For TeI2 (rutile), the pressure was sought at which the calculated minimum direct gap equals 1.156 eV within 0.010 eV. All runs used HSE06@PBE in GPAW. All crystal structures were relaxed beforehand with PBE+D3(BJ). At 0, 0.5, 1 and 2 GPa, and at no other setting, runs could be performed.

A value of 1.307 eV is obtained in the first run, at 0.5 GPa. To see which way to move from a value that is too high, the setting is changed to 1 GPa, where the result is 1.254 eV.

A linear estimate from the last two points puts the target near 1.92 GPa, so the next run is at 2 GPa, the closest available setting. It yields 1.159 eV. With this value inside the tolerance, the search is complete.